At which share of F replaced by H does NaF (rock salt) have a bulk modulus of 36.24 GPa? Tolerance 1.00 GPa. Runs use PBEsol in VASP. We can compute at 0, 25, 50, 75 and 100 % and at no other settings.

Run 1, at 25 %, gives 42.61 GPa. Too high. One run does not show which way to go. Second run at 50 %: 35.71 GPa. Close enough to 36.24 GPa. Search done after two runs.